# Screening crystals that contain scandium for a target band gap

This section follows a search through 10 crystals that contain scandium for a band gap of 3.50 eV, with a tolerance of 0.10 eV, where each candidate was calculated in turn with vdW-DF2 in SIESTA 5.4.2. The crystal structures used here had been relaxed beforehand with r2SCAN.

The following table gives the known mean atomic mass of each candidate.

```
candidate,structure,mean atomic mass (u)
Sc2Al4FeGe2,I4/mmm,44.3
Sc2Zn4FeGe2,I4/mmm,61.4
Sc2FeGe2Sn4,I4/mmm,85.1
La2ScAlS6,P4/mmm,54.2
Y2ScCu3O6,C2/m,42.5
Sc3Al2InN6,Pmm2,32.3
Sc2Ir,I4/mcm,94.0
ScAl3N4,Cm,22.7
ScAl2GaO6,P-3m1,26.5
Na3Y2ScO6,C2/m,32.3
```

The choice of candidates was guided by a trend seen earlier for crystals that contain scandium: where the mean atomic mass is higher, the band gap is mostly smaller. The first candidate is Sc2Al4FeGe2, whose band gap comes out as 0.00 eV. The value is too low, which points to a crystal with a lower mean atomic mass, and ScAl3N4, whose mean atomic mass is 22.7 u, yields 3.66 eV. A straight line through the last two results puts the target at a mean atomic mass of about 23.6 u. Of the candidates left, ScAl2GaO6 comes nearest, at 26.5 u, and it gives 3.55 eV. The search closes with ScAl2GaO6, whose value of 3.55 eV meets the target of 3.50 eV, after three runs.